Here the question is at what strain along [0001] under uniaxial stress the mean nearest-neighbour distance of Al2GaIn3N6 (P3m1) comes to 1.9917 Å within 0.0007 Å, and it is answered by MACE-MPA-0+D3(BJ) calculations run in MACE. At -3, -2, -1 and 0 %, and at no other setting, runs could be performed.

At 0 %, the initial value is 1.9974 Å.

The value obtained so far is too high. Since stretching a crystal usually moves its atoms apart, the next run uses -2 %, which gives 1.9873 Å.

The linear estimate based on the last two runs is about -1.1 %. Running at the nearest available setting, -1 %, yields 1.9921 Å.

The result meets the target of 1.9917 Å within the tolerance, which ends the search.